The question is which strain along [1-100] under uniaxial stress brings the band gap of LiAlO2 (R-3m) to 6.89 eV within 0.01 eV. It is answered by runs with SCAN in GPAW 26.7.0. The geometries come from an earlier relaxation with PBE. Results can be obtained at 0, +0.8, +1.6 and +2.4 % only.

At 0 %, the first calculation gives 6.98 eV. The first run used a setting at one end of the range. Its value was too high. Only settings on one side remain. The next run uses +1.6 %. It gives 6.79 eV. The linear estimate from the last two runs is about +0.76 %. The next run uses the nearest available setting, +0.8 %, and gives 6.89 eV. This is within the tolerance. The search ends.

The runs, in the order in which they were made, are as follows.

| strain (%) | band gap (eV) |
|---|---|
| 0 | 6.98 |
| 1.6 | 6.79 |
| 0.8 | 6.89 |